Which of 10 films that contain chlorine has an electron affinity of 3.38 eV, within 0.10 eV? Candidates are calculated one at a time with LDA in CP2K 2026.2. For each candidate, the band gap is already known from earlier calculations and is shown in the table.

\begin{tabular}{lrrr}
\hline
candidate & crystal structure & film & band gap (eV) \\
\hline
K3Se2Cl3O7(010) & – & 8 Å, Se at the surface & 2.32 \\
KClO3(010) & – & 8 Å, O at the surface & 4.82 \\
K3S2Cl3O7(010) & – & 8 Å, S at the surface & 3.34 \\
KClO4(001) & – & 7 Å, O at the surface & 5.42 \\
Ca3Cl2F4(111) & – & 9 Å, Cl at the surface & 5.54 \\
NaAsClF5(001) & – & 8 Å, Cl at the surface & 3.47 \\
KCl(001) & rock salt & 12.4 Å & 5.02 \\
CsICl2(11-20) & R-3m & 9.0 Å & 1.79 \\
CdBiS2Cl(001) & Pnma & 18.8 Å & 0.82 \\
KSClO3(001) & – & 7 Å, S at the surface & 2.18 \\
\hline
\end{tabular}

Among films that contain chlorine, a larger band gap has mostly gone together with a smaller electron affinity in earlier results, and the choice was made accordingly.

1. The first calculation is for KClO4(001) and gives 2.08 eV.
2. Since the value is too low, the next candidate should have a smaller band gap. K3S2Cl3O7(010) (3.34 eV) is chosen and gives 2.75 eV.
3. A straight line through the last two results puts the target at a band gap of about 1.38 eV. Of the crystals left, CsICl2(11-20) comes nearest, at 1.79 eV, and gives 4.03 eV.
4. From the last two results, a linear estimate gives roughly 2.58 eV for the band gap. The candidate left that comes nearest is K3Se2Cl3O7(010) (2.32 eV). It gives 3.49 eV.

Based on the results and the rule used to guide the search, the crystal sought should have a band gap between 2.32 eV and 3.34 eV. None of the remaining candidates falls within these limits, so the search was stopped. The nearest value came from K3Se2Cl3O7(010) (3.49 eV).